## A crystal with a set transverse speed of sound among crystals that contain rhodium

The task is to find a crystal with a transverse speed of sound of 3.63 km/s, within 0.06 km/s, among 11 crystals that contain rhodium. Calculations run one by one with PBEsol in Quantum ESPRESSO. Earlier calculations give the volume per atom for every candidate. These values are listed here.

| candidate | structure | volume per atom (Å³) |
|---|---|---|
| Fe3RhN | Pm-3m | 10.8 |
| NbRhPb | half-Heusler | 20.0 |
| CuRhO2 | R-3m | 11.5 |
| TiRh3 | Cu3Au type | 13.7 |
| NbRh | P4/mmm | 15.3 |
| SrRh2 | cubic Laves | 18.5 |
| Ta2AlRhO8 | Imm2 | 10.6 |
| Sc3Rh2Ru | P-3m1 | 16.0 |
| NbRhSi | half-Heusler | 16.6 |
| RhTe | NiAs type | 19.6 |
| Rh2P | antifluorite | 13.8 |

For crystals that contain rhodium, earlier results link volume per atom and transverse speed of sound. A larger volume per atom mostly means a lower transverse speed of sound. The next candidate is chosen on that basis.

First: SrRh2. Result: 2.26 km/s. Too low. So the next pick has a smaller volume per atom. Ta2AlRhO8, with 10.6 Å³, gives 3.62 km/s. The target was 3.63 km/s. This crystal meets it. No further candidates are needed.